At which strain along [100] under uniaxial stress does the band gap of Al2GaN3 (I4/mmm) come to 2.327 eV, within 0.009 eV? To answer this, PBEsol calculations are run in Quantum ESPRESSO 7.5 at several settings. Calculations are possible at 0, +1, +2 and +3 %. Settings in between these values are not covered.

At +1 %, the first calculation gives 2.506 eV. The value so far is too high, but one run gives no direction. A second run at +2 % gives 2.481 eV. This is closer, but the target has not yet been reached. The next run continues in the same direction, at +3 %, and gives 2.331 eV. With this result inside the tolerance, the workflow stops, having used three runs in total.